## A target volume per atom among crystals of space group R-3

The question is which of 10 crystals of space group R-3 reaches a volume per atom of 7.919 Å³, with a tolerance of 0.100 Å³. SevenNet-l3i5 calculations in SevenNet test one candidate at a time. Known for all candidates is the mean atomic mass, listed here:

| candidate | mean atomic mass (u) |
|---|---|
| MoSiH2O6 | 22.20 |
| SrSnB2O6 | 32.39 |
| TaNbH2O6 | 37.19 |
| VAl3O6 | 22.79 |
| Lu4Ti3O12 | 54.50 |
| MgAg2C2O6 | 32.73 |
| MgSnO3 | 38.20 |
| CaSnB2O6 | 27.64 |
| MgSnB2O6 | 26.06 |
| Sr2TaAlO6 | 47.92 |

Earlier results for crystals of space group R-3 link mean atomic mass and volume per atom: where the mean atomic mass is higher, the volume per atom is mostly larger. This rule guides the search. MgSnO3 comes first. Its volume per atom is 11.741 Å³. That is too high, so a crystal with a lower mean atomic mass comes next: MoSiH2O6, with 22.20 u. It gives 7.887 Å³. It is therefore the crystal that was sought, and no further candidates need checking.